Calculations with r2SCAN+D3(BJ) in VASP are used to find a suitable biaxial strain in the (100) plane for Ga3InSe4 (Cm). The target is a density of 5.28 g/cm³. The tolerance is 0.01 g/cm³. Calculations are restricted to the settings -1.6, -0.8, 0, +0.8 and +1.6 %.

At -0.8 %, the first run gives 5.21 g/cm³. The current value is too low. It is known that stretching a crystal usually lowers its density. The search therefore moves to -1.6 %, which gives 5.27 g/cm³. This meets the tolerance. The workflow ends the search.